This search varies the shear strain between [001] and [110] for VS2 (rutile). The target is a mean nearest-neighbour distance of 2.3002 Å, give or take 0.0005 Å. The calculations use PET-MAD-S 1.6 in UPET 0.3.1. We can run at 0, +1.12, +2.25 and +3.38 %. No other settings are possible.

The search begins with a run at 0 %, which gives 2.3046 Å. The first run sat at the edge of the available settings. Its value came out too high. All remaining candidates lie on one side, and +1.12 % is next. It yields 2.3016 Å. That step helped, but not enough. We go on to +2.25 %. There the value is 2.2990 Å. The target of 2.3002 Å lies between the results for +1.12 % and +2.25 %. Neither result is within the tolerance. The closer one is +2.25 %, with 2.2990 Å. A straight line between the two results reaches the target at about +1.7 %.